# Which pressure gives Al3Cu3Ir2 (P-6m2) the mean nearest-neighbour distance we want?

The task is to find the pressure at which Al3Cu3Ir2 (P-6m2) has a mean nearest-neighbour distance of 2.461 Å, within 0.001 Å. I use PBE in VASP 6.6.1 for the calculations. For this exercise, runs are possible at 0, 2, 4 and 6 GPa only.

I start at 0 GPa and get 2.470 Å. The current result is too high. I use the fact that pressure usually brings the atoms closer together to choose the side, and run 2 GPa. The result is 2.460 Å. That is within the tolerance, which ends the search.